**Finding the strain along [001] under uniaxial stress that gives TaNbO5 (Pmn2_1) the wanted transverse strain**

At which strain along [001] under uniaxial stress does TaNbO5 (Pmn2_1) have a transverse strain of 0.549 %? We accept a deviation of 0.100 %. The calculations use PBEsol in GPAW. You can run the calculation at -3, -1.5, +1.5 and +3 %, but at no other setting.

The search starts at -3 %, with a result of 1.024 %.

The current value is too high. Because a crystal that is stretched in one direction usually shrinks across it, the next setting is -1.5 %. This run gives 0.510 %. This is close enough to 0.549 %. We stop after two runs.